The task is to pick from 10 crystals that contain fluorine one whose shear modulus is 19.0 GPa, to within 1.0 GPa. I run PBEsol calculations in GPAW for one candidate after another.

From earlier calculations, the candidates have the following volumes per atom.

| candidate | structure | volume per atom (Å³) |
|---|---|---|
| RbKNiF6 | F-43m | 15.573 |
| LuYF6 | P2/m | 14.036 |
| CaCdF4 | Cmmm | 15.445 |
| KF | rock salt | 18.606 |
| Al2InF9 | P-3m1 | 13.680 |
| LuYF6 | Fm-3m | 19.774 |
| InF3 | R-3c | 14.962 |
| CaF2 | fluorite | 13.307 |
| KLuF4 | R-3m | 15.236 |
| BaCaF4 | R-3m | 16.389 |

Among crystals that contain fluorine, a larger volume per atom has mostly gone with a lower shear modulus in earlier results, and this guides my choice.

1. I begin with Al2InF9 and get a shear modulus of 55.4 GPa.
2. The value is too high, so the next candidate is KF, with a larger volume per atom of 18.606 Å³. It yields 18.3 GPa.

This is the crystal I was looking for, found after two runs.